## Searching sheets that contain hafnium for a given ionisation energy

The aim is a crystal with an ionisation energy of 5.800 eV, within 0.060 eV, chosen from 13 sheets that contain hafnium. Candidates are calculated one by one with PBE+D3(BJ) in VASP.

Earlier calculations give me the mean nearest-neighbour distance for each candidate, as follows.

| candidate | form | mean nearest-neighbour distance (Å) |
|---|---|---|
| Zr2HfSnS8 | single layer | 2.54 |
| Zr2Hf3S10 | 2 layers | 2.54 |
| ZrHfS4 | 4 layers | 2.54 |
| Hf3SeS5 | single layer | 2.55 |
| ZrHf2Se3S3 | single layer | 2.58 |
| ZrHf4S10 | single layer | 2.54 |
| Hf3Te2SeS3 | single layer | 2.63 |
| HfTiN2Cl2 | 2 layers | 2.20 |
| Hf2Se3S | single layer | 2.62 |
| HfSeS | turned 180°, S over S | 2.58 |
| LiHf2CuSe5 | single layer | 2.56 |
| HfSn2SeS5 | 2 layers | 2.57 |
| ZrHf4Se10 | 2 layers | 2.67 |

Among sheets that contain hafnium, a larger mean nearest-neighbour distance has mostly gone with a lower ionisation energy in earlier results, so I let that steer the search.

I start with Hf3Te2SeS3, whose ionisation energy comes out at 4.863 eV. The value falls short, so I look for a smaller mean nearest-neighbour distance and pick Zr2HfSnS8, at 2.54 Å. Its result is 6.465 eV. The result is too high. The next candidate should have a larger mean nearest-neighbour distance, so I take ZrHf2Se3S3, with 2.58 Å, and obtain 5.760 eV. That is within the tolerance, so this is the crystal I was looking for.